Problem: which of 9 crystals of space group I-4m2 has an elastic constant C12 of 111 GPa, within 3 GPa? I calculate the elastic constant C12 with LDA in GPAW 26.7.0, one candidate at a time.

From earlier calculations, the candidates have the following formation energies.

```
candidate  formation energy (eV/atom)
Sc2SeO2                        −3.045
GaB2SbAs2                       0.144
In3SbAs2                       −0.154
AlGa2SbP2                      −0.325
Al3Sb2As                       −0.235
TiSi2C3                        −0.083
MgZn2Se3                       −0.847
Al2InAs2P                      −0.406
HfGeO4                         −2.826
```

In earlier results for crystals of space group I-4m2, the elastic constant C12 is mostly lower when the formation energy is higher. This tells me which candidate to try.

I begin with GaB2SbAs2 and get an elastic constant C12 of 28 GPa. The value is too low, so the next candidate is HfGeO4, with a lower formation energy of −2.826 eV/atom. It yields 112 GPa. This crystal is the answer, and I need no further candidates.